**Targeting a given formation energy within crystals that contain germanium**

The search covers 13 crystals that contain germanium, looking for a formation energy of -2.06 eV/atom with a tolerance of 0.09 eV/atom. Each candidate is calculated separately with PBE+U in VASP 6.6.1.

The following table collects the volume per atom of each candidate from earlier calculations.

```
candidate             volume per atom (Å³)
MgCoGeO4 (Pnma)                      11.30
Ca2CoGe2O7 (P-42_1m)                 14.14
Rb6FeGe2O8 (P-1)                     21.35
EuPdRhGe2 (P4/nmm)                   19.42
Gd2Ge2O7 (Fd-3m)                     11.80
EuCdGeSe4 (Ama2)                     28.78
K2FeGe2O6 (C222_1)                   16.80
EuFe4Co2Ge6 (Cmcm)                   14.09
GdHg3Rh3Ge4 (P-6m2)                  18.88
MnGeO3 (R-3)                         10.95
CaFe2GeO6 (C2)                       12.36
CrAgGeO4 (P6_222)                    15.15
VIn6Ge2O9 (I4/mmm)                   15.85
```

Earlier results for crystals that contain germanium show that those with a larger volume per atom mostly have a higher formation energy, and this guides the choice of candidates.

For Rb6FeGe2O8, the first candidate, the result is -1.95 eV/atom. The next candidate, EuPdRhGe2, has a smaller volume per atom of 19.42 Å³, chosen because the last result was too high. Its result is -0.73 eV/atom. Contrary to the rule of thumb, EuPdRhGe2 takes the value further from the target, which shows that the volume per atom alone does not decide it. The search goes on. With the result above the target, the search moves to a smaller volume per atom and takes MgCoGeO4 (11.30 Å³), which gives -2.19 eV/atom. Following a straight line through the two latest results, the target lies at a volume per atom near 12.02 Å³, so Gd2Ge2O7 (11.80 Å³), the nearest remaining candidate, is tried and gives -2.98 eV/atom. Against the rule of thumb, the value for Gd2Ge2O7 is further from the target than before. The volume per atom is therefore not all that counts, and further candidates follow. Since the result falls short of the target, the next choice is K2FeGe2O6, whose volume per atom of 16.80 Å³ is larger. It yields -2.06 eV/atom. This is the crystal that matches -2.06 eV/atom, found after five runs.